## Finding a suitable density of states near the Fermi level among crystals that contain bismuth

Among 11 crystals that contain bismuth, we look for one with a density of states near the Fermi level of 0.287 states/eV per atom, within 0.010 states/eV per atom. The density of states near the Fermi level is calculated with PBEsol+D3(BJ) using GPAW 26.7.0, for one candidate after another. Before these calculations, the structures had been relaxed with another method, PBEsol. The table below gives the known mean atomic mass of each candidate.

| candidate | mean atomic mass (u) |
|---|---|
| Ga2InBi2P (I-4m2) | 117 |
| LiLaBi2 (P4/nmm) | 141 |
| InAg7AuBi (Pm) | 128 |
| AuBiSe2 (P3m1) | 141 |
| Bi2TeO2 (I4/mmm) | 116 |
| AuBiS2 (P3m1) | 118 |
| Bi2I2NCl (P-4m2) | 120 |
| AuBi2Sb2 (Aea2) | 172 |
| SnBi3 (R-3m) | 186 |
| Lu2BiP (R-3m) | 147 |
| Lu2BiSb (R-3m) | 170 |

In earlier results for crystals that contain bismuth, the mean atomic mass and the density of states near the Fermi level have mostly risen together, so that a higher mean atomic mass usually means a higher density of states near the Fermi level. We follow this pattern when choosing the next candidate. First we calculate LiLaBi2 and obtain 0.310 states/eV per atom. Too high. InAg7AuBi, with a lower mean atomic mass of 128 u, comes next. It yields 0.287 states/eV per atom. That is close enough to 0.287 states/eV per atom, and the search ends with this crystal.